This search goes through 8 crystals of four elements looking for an effective electron mass of 0.37 mₑ (tolerance 0.01 mₑ). Each candidate is calculated on its own, using PBEsol in VASP.

Each candidate's band gap is known from previous calculations and listed below.

```
candidate	structure	band gap (eV)
Al2InBN4	P-42m	2.0
HfSn2Pb3O9	P4/mmm	2.0
K2NbBiO6	Fm-3m	0.5
Rb2KAu3Sb2	R-3m	1.1
ZnCd3Te3Se	Amm2	0.6
AlGa4As4P	R3m	0.8
Cs2ZnPbBr6	P4/mmm	0.7
SiGeSn2O8	R3m	2.4
```

In earlier results for crystals of four elements, those with a larger band gap mostly showed a larger effective electron mass. So we lean on the band gap when choosing. First candidate: HfSn2Pb3O9, with an effective electron mass of 0.34 mₑ. Below target. Next is SiGeSn2O8, with a larger band gap (2.4 eV). Result: 0.37 mₑ. This one fits 0.37 mₑ within the tolerance, so the search ends here after two runs.